Task: find the pressure that gives Co4B3 (C2/c) a maximum atomic spin moment of 0.99 μB, within 0.01 μB. The answer comes from r2SCAN calculations done in the unnamed plane-wave code. The structures come from an earlier relaxation with PBEsol. Only 0, 2.5, 5, 7.5 and 10 GPa are possible as settings for the runs.

The search starts at 0 GPa. The result is 1.07 μB. The result of the first run, taken at an end of the available settings, is too high. This leaves the settings on one side only. With 5 GPa, the calculation gives 1.02 μB. A straight line through the last two runs reaches the target at about 8.0 GPa. The nearest available setting is 7.5 GPa, which gives 0.99 μB. That meets the target within the tolerance, so the search finishes with three runs.